# Selecting among crystals that contain terbium by volume per atom

The runs below search 8 crystals that contain terbium for one with a volume per atom of 27.4 Å³, within 0.3 Å³. Candidates are taken in turn, and each is calculated with PBE in VASP.

The following table lists the candidates together with their mean atomic masses, which were available beforehand.

```
candidate    structure  mean atomic mass (u)
Tb2TmCrNi2        Pnma                 109.4
Tb2Mn3Ge5         Ibam                  84.6
TbNi5Hg           R-3m                  93.3
Tb3Ni2Ge2Sn       Cmcm                 107.3
TbAl10Fe2         Cmcm                  41.6
Tb5MnBi3      P6_3/mcm                 164.1
TbMn2Ir2B4        P4_2                  77.4
TbCo6Si6        P6/mmm                  52.4
```

Since earlier results for crystals that contain terbium show that those with a higher mean atomic mass mostly also have a larger volume per atom, the mean atomic mass served as a guide in choosing the next candidate.

A first calculation, for TbMn2Ir2B4, returns 11.7 Å³. The result is too low. A crystal with a higher mean atomic mass is chosen next, namely Tb5MnBi3, with 164.1 u, and the calculation gives 27.5 Å³. That result matches the target of 27.4 Å³, so this crystal is the one that was sought.